A wanted Fermi velocity for NbMo (Cmmm), reached by changing the biaxial strain in the (100) plane

At which biaxial strain in the (100) plane does the Fermi velocity of NbMo (Cmmm) come to 7.941 ×10⁵ m/s? The tolerance is 0.040 ×10⁵ m/s. Runs are done with SCAN in GPAW 26.7.0. The available settings are -1.5, 0, +1.5 and +3 %. No others can be run.

First setting +1.5 %. The value comes out as 7.472 ×10⁵ m/s. The value lies below the target. A second run at +3 % should show the direction. It gives 7.109 ×10⁵ m/s. The last two points on a straight line give about −0.4 % for the target. The run goes to 0 %, the nearest option, and gives 7.764 ×10⁵ m/s. By a straight line through the last two results, the target lies near −0.8 %. −1.5 % is the closest setting available. It yields 7.964 ×10⁵ m/s. This lies within the tolerance. The search ends.